Among 8 films with (100) faces, I looked for one with a minimum direct gap of 2.760 eV to within 0.100 eV. The calculations were done with optB88-vdW in CP2K, one candidate at a time. We already have the mean nearest-neighbour distance of each candidate from earlier calculations. I have listed them here:

| candidate | crystal structure | film | mean nearest-neighbour distance (Å) |
|---|---|---|---|
| ZrO2(100) | P4_2/nmc | 7.2 Å | 2.0328 |
| TiO2(100) | I4_1/amd | 7.6 Å | 1.8657 |
| HfNF(100) | Pmn2_1 | 5.0 Å | 1.9858 |
| RbAuI3(100) | C2/m | 11.7 Å | 2.9039 |
| NaBF4(100) | Cmcm | 6.8 Å | 1.5635 |
| Sc2GeTe2Se2(100) | Imm2 | 8.5 Å | 2.6872 |
| HfSnO4(100) | Cmmm | 10.2 Å | 2.0348 |
| SrS3(100) | Aea2 | 13.5 Å | 2.3355 |

Earlier results for films with (100) faces show that those with a larger mean nearest-neighbour distance mostly have a smaller minimum direct gap, so I used that to guide the choice.

The first calculation, for RbAuI3(100), gave 0.574 eV. That is too low, so the next candidate has a smaller mean nearest-neighbour distance: Sc2GeTe2Se2(100), with 2.6872 Å. It gave 0.634 eV. The value is too low, so the next choice was HfSnO4(100), whose mean nearest-neighbour distance is smaller at 2.0348 Å. It came out at 0.916 eV. Too low, so the search moved to a smaller mean nearest-neighbour distance. The next candidate, TiO2(100) with 1.8657 Å, gave 2.756 eV. Since that is close enough to 2.760 eV, this crystal is the one the search was meant to find, and the search ends after four runs.